One candidate at a time, PBEsol calculations in GPAW give the ionisation energy of 9 films with (001) faces until one reaches 4.7 eV, within 0.1 eV.

The mean nearest-neighbour distance of every candidate is known from earlier calculations and listed below.

| candidate | crystal structure | film | mean nearest-neighbour distance (Å) |
|---|---|---|---|
| SnO2(001) | – | 8 Å, O at the surface | 2.016 |
| GeTe(001) | rock salt | 10.7 Å | 2.722 |
| SnTe2(001) | Pa-3 | 14.9 Å | 2.826 |
| Sn3S2O4(001) | – | 8 Å, S at the surface | 2.129 |
| PbSe(001) | rock salt | 12.4 Å | 2.859 |
| HfGeO4(001) | I4_1/a | 5.2 Å | 1.843 |
| KClO4(001) | Pnma | 10.9 Å | 1.686 |
| CaSO4(001) | Cmcm | 14.0 Å | 1.627 |
| Ir2SbAsS2(001) | P2_1 | 5.9 Å | 2.346 |

For films with (001) faces, a larger mean nearest-neighbour distance has mostly come with a lower ionisation energy in earlier results, and the choice uses this.

HfGeO4(001) comes first, with an ionisation energy of 7.5 eV.

Above target, so SnTe2(001) is chosen for its larger mean nearest-neighbour distance of 2.826 Å. It yields 4.2 eV.

Linear estimate from the last two results: a mean nearest-neighbour distance near 2.677 Å. Of the remaining candidates, GeTe(001), at 2.722 Å, comes nearest. Result: 4.7 eV.

This is the crystal that was looked for.